# Determination of the strain along [010] under uniaxial stress that yields a prescribed volume per atom in Sr2ZnWO6 (P2_1/c)

The strain along [010] under uniaxial stress at which the volume per atom of Sr2ZnWO6 (P2_1/c) reaches 12.54 Å³, within 0.01 Å³, is sought here by calculations with PET-MAD-S 1.6 in UPET. The settings considered here are restricted to -1.5, -0.75, 0, +0.75 and +1.5 %.

The first run, at 0 %, yields 12.50 Å³. It is known that stretching a crystal usually gives it more volume. With the current value too low, the calculation was therefore repeated at +1.5 %, which yielded 12.58 Å³. A straight line through the last two runs reaches the target at about +0.75 %. The nearest available setting, +0.75 %, gives 12.54 Å³. With this value, the target of 12.54 Å³ is met within the tolerance, so the search was ended after three runs.